**Transverse strain of LiAl (Fd-3m) as a function of strain along [110] under uniaxial stress**

The task: find the strain along [110] under uniaxial stress at which the transverse strain of LiAl (Fd-3m) comes to 0.387 %, within 0.050 %. The runs use PBEsol in the unnamed plane-wave code. The choice of settings is fixed. Calculations can be done at -2, -1, +1 and +2 %, and at no other values.

The first run, at -1 %, gives 0.241 %. We know that a crystal that is stretched in one direction usually shrinks across it. The current value is too low. This points to -2 % as the next setting. The result is 0.420 %. Close enough. The target of 0.387 % is reached, and the search ends after two runs. Exactly 0.387 % lies at about -1.82 %, interpolated between runs.